We ask at which biaxial strain in the (0001) plane the density of Ti (hcp) reaches 4.633 g/cm³, within 0.009 g/cm³, and answer with r2SCAN calculations in the unnamed code. We restrict the search to -1.6, -0.8, 0, +0.8 and +1.6 %, since these are the only settings at which a run is possible.

A first calculation at +1.6 % gives 4.506 g/cm³. The last value is too low, and stretching a crystal usually lowers its density. So we step to 0 %, where the calculation returns 4.593 g/cm³. We fit a straight line to the last two runs and read off about -0.74 %. The run at -0.8 %, nearest to that, gives 4.639 g/cm³. We are now within the tolerance, so no further run is needed. The search takes three runs in total.